For NiSe2 (CdI2 type), the aim is to find the share of Ni replaced by Pt at which the mean nearest-neighbour distance comes to 2.381 Å, within 0.007 Å, using r2SCAN+rVV10 calculations in the unnamed code. Only the settings 0, 33.3, 66.7 and 100 % were available for the runs.

Starting at 100 %, the calculation gives 2.514 Å. A value that is too high at an end of the range leaves just one direction to go. So the search moves to 66.7 %. This run gives 2.431 Å. The last two runs, joined by a straight line, place the target at about 47 %. At 33.3 %, the nearest setting to that, the result is 2.403 Å. From a straight line through the last two points, about 7 % should reach the target. Running at the nearest setting, 0 %, gives 2.383 Å. Here the tolerance is met, and the search stops after four runs in total.